On the biaxial strain in the (0001) plane needed for a given volume per atom in Al2GaP2N (P3m1)

At which biaxial strain in the (0001) plane does the volume per atom of Al2GaP2N (P3m1) reach 16.495 Å³, within 0.030 Å³? Calculations with PBEsol in Quantum ESPRESSO answer this. Runs could be performed at -2.25, -1.5, -0.75 and 0 % and at no other settings.

To begin with, a run at 0 % gives 16.858 Å³. The value so far was too high. Since stretching a crystal usually gives it more volume, the next run moved to -1.5 %, which gave 16.481 Å³. That result is within the tolerance, and no further runs were needed.